This section determines, by PBEsol calculations in VASP, the strain along [001] under uniaxial stress that brings the mean nearest-neighbour distance of AlP (zinc blende) to 2.3707 Å with a tolerance of 0.0005 Å. Runs may be carried out at -2, -1, 0, +1 and +2 %, and at no other settings.

Starting at 0 % yields 2.3690 Å.

The value so far is too low. Since stretching a crystal usually moves its atoms apart, the next setting lies on the side this indicates, and +1 % gives 2.3716 Å.

Between the adjacent settings 0 % and +1 % the result crosses 2.3707 Å, but neither result is within tolerance, so no available setting qualifies. The closest is +1 % (2.3716 Å). Interpolating linearly between them gives an estimate of about +0.7 %.